Finding a target maximum gap near the Fermi level in point defects in crystals that contain gallium

This search covers 12 point defects in crystals that contain gallium. The target is a maximum gap near the Fermi level of 1.33 eV, within 0.05 eV, and each candidate gets its own PBEsol run in the unnamed plane-wave code.

Earlier calculations provide the following values of distance to the site's neighbours for the candidates.

| candidate | crystal structure | defect | mean distance to neighbours (Å) |
|---|---|---|---|
| Ga3In4AsP6 | Cm | Si-doped, cell of 28 atoms | 2.48 |
| Al2GaB2N5 | R3m | 12.5% Si | 1.76 |
| Al2Ga2As3P | P-4m2 | Si-doped, +0.5% biaxial strain in the (001) plane, cell of 32 atoms | 2.39 |
| Lu3GaO6 | R-3 | Cd-doped, cell of 40 atoms | 2.19 |
| GaN | wurtzite | Eu-doped, cell of 36 atoms | 2.22 |
| Ga2AsP | Pmn2_1 | Te-doped, cell of 32 atoms | 2.67 |
| MnGa2Se4 | I-4 | Al-doped, cell of 35 atoms | 2.42 |
| NbGa2SbO8 | Cm | Si-doped, cell of 48 atoms | 1.83 |
| InGaZnO4 | R3m | Hf-doped, cell of 49 atoms | 2.11 |
| AlGaAg2S4 | I-4 | Cd-doped, cell of 40 atoms | 2.49 |
| Zn3Ga2Se6 | R3 | Sb-doped, cell of 33 atoms | 2.57 |
| AlGaInP3 | P3m1 | Cd-doped, +1% biaxial strain in the (0001) plane, cell of 24 atoms | 2.51 |

Among point defects in crystals that contain gallium, distance to the site's neighbours and maximum gap near the Fermi level mostly move in opposite directions: a larger distance to the site's neighbours tends to mean a smaller maximum gap near the Fermi level. This guides our choice.

1. The first candidate is Si-doped Ga3In4AsP6. Its maximum gap near the Fermi level comes out as 0.73 eV.
2. Too low. Next is Eu-doped GaN, whose distance to the site's neighbours is smaller, at 2.22 Å. The result is 1.32 eV.

That is the crystal we were after. The search ends.